For Sc4InN5 (Immm), the density depends on the strain along [001] under uniaxial stress. The search seeks a density of 5.27 g/cm³, within 0.01 g/cm³. The calculations use Quantum ESPRESSO 7.5 with PBEsol. The possible settings are -1.2, 0, +1.2 and +2.4 %. Values between them were not calculated.

The first run is made at +2.4 %. The result is 5.23 g/cm³. The last result was too low. In general, stretching a crystal usually lowers its density. This led to 0 % as the next setting, with a result of 5.30 g/cm³. A linear estimate from the last two runs puts the target near +1.0 %. The closest setting is +1.2 %, which gives 5.27 g/cm³. This is within the tolerance, and the search ended.